We want to find the thickness of a film with (11-20) faces at which FeCo5 (P-6m2) has a net spin moment per atom of 1.877 μB, give or take 0.007 μB. To get there, we run PBEsol in Quantum ESPRESSO 7.5. We can only run it at 3.7, 4.9, 6.1 and 7.4 Å, so those are the settings to pick from.

Starting at 6.1 Å, we get 1.918 μB.

We're over the target. To see which way things go, we try 4.9 Å, and that gives 1.936 μB.

Wrong direction, so we go the other way, to 7.4 Å, and get 1.881 μB.

This is close enough to 1.877 μB, within the tolerance, so the search is done after three runs.